Among 12 crystals of space group R3, we search for one with a band gap of 4.97 eV within 0.10 eV. Candidates are computed one by one using LDA in SIESTA. Earlier calculations give the volume per atom of each candidate, as listed below.

\begin{tabular}{lr}
\hline
candidate & volume per atom (Å³) \\
\hline
MgZnSi2O6 & 8.7 \\
KLi3Nb4O12 & 11.0 \\
Zn6TeSe5 & 23.1 \\
InBAs2 & 21.7 \\
InBP2 & 19.4 \\
NaNb2HO6 & 11.4 \\
In3BiO6 & 13.4 \\
Ti2Al9NiPt3 & 16.1 \\
TaBiH2S6 & 16.8 \\
InBSb2 & 24.1 \\
GaIn6P7 & 24.3 \\
Li7TaS6 & 16.3 \\
\hline
\end{tabular}

Among crystals of space group R3, a larger volume per atom has mostly gone with a smaller band gap in earlier results. The choice of candidates follows this trend.

1. Starting with TaBiH2S6 yields 0.00 eV.
2. Since the value is too low, MgZnSi2O6 is tried next, having a smaller volume per atom of 8.7 Å³. It yields 4.96 eV.

With this, the crystal sought is found after two runs.